I sought the biaxial strain in the (001) plane at which the mean nearest-neighbour distance of CaZrSi2 (Amm2) reaches 2.6682 Å within 0.0020 Å, using PET-OMat-S calculations in UPET. Calculations can be carried out only at the following settings: -1, 0, +1 and +2 %.

I started the search at 0 %, which gave 2.6429 Å.

Given that stretching a crystal usually moves its atoms apart, and that the value so far was too low, the appropriate next setting was +2 %. At this setting I found 2.6668 Å.

This is close enough to 2.6682 Å to fall within the tolerance, so no further runs were needed.